This search concerned the biaxial strain in the (001) plane needed for Ba4Sn5PbO15 (P4/mmm) to reach a density of 7.48 g/cm³, within 0.02 g/cm³. The density was calculated with PET-OMAD-S, using UPET 0.3.1. Only the settings -2, -1, 0, +1 and +2 % were available for the runs.

At 0 %, the first run gave 7.58 g/cm³.

At this stage the result was too high. It is known that stretching a crystal usually lowers its density, so the search moved to +1 %. There the value was 7.47 g/cm³.

This was within the tolerance, and the search ended there.